BeO (P4_2/mnm): matching a target band gap through the thickness of a film with (101) faces

The task was to find the thickness of a film with (101) faces that brought the band gap of BeO (P4_2/mnm) to 8.00 eV, within 0.01 eV. Each run was a HISS calculation done in the unnamed code. We did not relax the structures in this step. They had already been relaxed with HSE06. We restricted ourselves to 4.6, 7, 9.3 and 11.6 Å, because no calculations could be carried out at any other setting.

Our first run was at 11.6 Å. It gave 8.03 eV. We had started at one end of the range, and the result there was already too high. Because no setting lay further out on that side, the search could only continue in the other direction. The next run used 9.3 Å and returned 8.00 eV. This was within the tolerance, so the search stopped here.